We looked for a crystal with a density of 5.818 g/cm³, give or take 0.090 g/cm³, among 12 crystals of space group R3m that contain arsenic. Candidates were calculated one by one with PBE+D3(BJ) in SIESTA. We already have the mean atomic mass for all candidates, as shown here:

```json
[
  {"candidate": "AlGa4As5", "mean atomic mass (u)": 68.05},
  {"candidate": "GaIn3As4", "mean atomic mass (u)": 89.23},
  {"candidate": "Mg2AsCl", "mean atomic mass (u)": 39.75},
  {"candidate": "InBAsP", "mean atomic mass (u)": 57.88},
  {"candidate": "Al2In3As3P2", "mean atomic mass (u)": 68.51},
  {"candidate": "In2AsP", "mean atomic mass (u)": 83.88},
  {"candidate": "Al2AsP", "mean atomic mass (u)": 39.96},
  {"candidate": "AlInBiAs", "mean atomic mass (u)": 106.43},
  {"candidate": "GaIn3As2P2", "mean atomic mass (u)": 78.25},
  {"candidate": "In5As4P", "mean atomic mass (u)": 90.48},
  {"candidate": "Al2In3Sb2As3", "mean atomic mass (u)": 86.67},
  {"candidate": "Ga4BAs5", "mean atomic mass (u)": 66.43}
]
```

Earlier results for crystals of space group R3m that contain arsenic show that those with a higher mean atomic mass mostly have a higher density. This helps decide which candidate to try next. The first candidate is Mg2AsCl, with a density of 2.532 g/cm³. Too low. We move to a higher mean atomic mass and try AlInBiAs (106.43 u), which gives 5.765 g/cm³. This crystal is the one we were after, and the search ends.